Calculations with VASP 6.6.1 at the PBE level are applied to 12 crystals that contain vanadium, one at a time, to find a crystal whose net spin moment per atom is 0.186 μB within 0.040 μB. For each of the candidates, the density of states near the Fermi level has already been calculated in earlier work, and these values are collected in the table below.

| candidate | structure | DOS within 0.2 eV of the Fermi level (states/eV per atom) |
|---|---|---|
| HfV | CsCl type | 1.367 |
| Zr2VIr3Si3 | Amm2 | 0.548 |
| VPbSbN | P3m1 | 0.568 |
| V2Te3 | R-3 | 0.993 |
| Lu2VCrO6 | P4/mmm | 0.319 |
| ZrHfVO6 | P3m1 | 0.338 |
| V3Ga | P6_3/mmc | 1.436 |
| VFeRu2 | Heusler | 0.865 |
| VCrS4 | Cmmm | 0.598 |
| NaYVO4 | I4mm | 0.509 |
| VWO5 | Amm2 | 0.312 |
| VPt3 | I4/mmm | 0.932 |

Since earlier results for crystals that contain vanadium show that those with a higher density of states near the Fermi level mostly have a larger net spin moment per atom, the density of states near the Fermi level of each candidate offered a guide to where its net spin moment per atom would lie. Calculated first, VPbSbN has a net spin moment per atom of 0.309 μB. Too high a result leads next to NaYVO4, whose density of states near the Fermi level of 0.509 states/eV per atom is lower, and the calculation gives 0.117 μB. Too low a result leads next to Zr2VIr3Si3, whose density of states near the Fermi level of 0.548 states/eV per atom is higher, and the calculation gives 0.160 μB. This value matches the target of 0.186 μB within the tolerance, so this crystal is the one sought.